Task: find the share of Lu replaced by Sc at which LuOs2 (P6_3/mmc) has a lattice parameter c of 8.6850 Å, within 0.0090 Å. The runs use r2SCAN in VASP 6.6.1. The choice of setting is limited to 0, 25, 50, 75 and 100 %.

The calculation at 100 % comes first. It gives 8.5899 Å. The first run sat at an end of the range. Its value was too low. So only the settings on one side are left. We try 50 % next and get 8.6858 Å. The result is close enough to 8.6850 Å. The search ends after two runs. Exactly 8.6850 Å would follow at about 50.4 %, by interpolation between the runs.